We look for the pressure that brings the lattice parameter a of BaO2 (Pnma) to 8.5050 Å, to within 0.0080 Å, with PET-MAD-S 1.6 calculations run in UPET. Calculations are limited to the settings 0, 1.5, 3 and 4.5 GPa.

The first run, at 0 GPa, gives 8.5777 Å. The current result is too high. Because pressure usually shortens the lattice parameters, the step goes to 3 GPa. It gives 8.4555 Å. A straight line through the last two results points to roughly 1.8 GPa. We take 1.5 GPa, the nearest setting available, and get 8.5104 Å. The result is close enough to 8.5050 Å, and the search ends here.